Target: a density of 3.450 g/cm³, within 0.100 g/cm³, for one of 11 crystals that contain titanium. Calculations are done one at a time with PBE+D3(BJ) in VASP 6.6.1. The mean atomic mass, already known, is listed for each candidate:

```
candidate          mean atomic mass (u)
TiW3Te3Se5 (Pm)                  114.75
TiWTe2S2 (P-6m2)                  91.84
ZrHfTi2O8 (Pmm2)                  41.12
Ti2Sn2SeS7 (Cm)                   53.05
TiMo3S8 (Imm2)                    49.35
Ti2TeSe2S (P-3m1)                 68.89
TiSeS (P2_1/m)                    52.97
TiWSeS3 (Cm)                      67.81
TiPtS4 (P3m1)                     61.86
HfTiSe4 (P-6m2)                   90.37
TiCl2 (CdI2 type)                 39.59
```

Earlier results for crystals that contain titanium show that those with a higher mean atomic mass mostly have a higher density. This guides the choice.

Run 1 is TiPtS4. Result: 5.463 g/cm³. To bring the value down, TiCl2 is chosen (mean atomic mass 39.59 u, lower). Result: 3.477 g/cm³. It meets the target of 3.450 g/cm³. This is the crystal sought.